The target is an in-plane stress of -3.7 GPa for Ag2Au5 (R-3m), with a tolerance of 0.3 GPa. The setting varied is biaxial strain in the (0001) plane. Each run is a PBE calculation in VASP. Calculations can be run at -1.5, -0.75, +0.75 and +1.5 % and at no other settings.

At -0.75 %, the first result is -1.6 GPa. The value so far is too high. It is known that more stretching needs more tensile stress. The next setting is therefore -1.5 %. It gives -3.5 GPa. The search ends here, after two runs. The result is within the tolerance.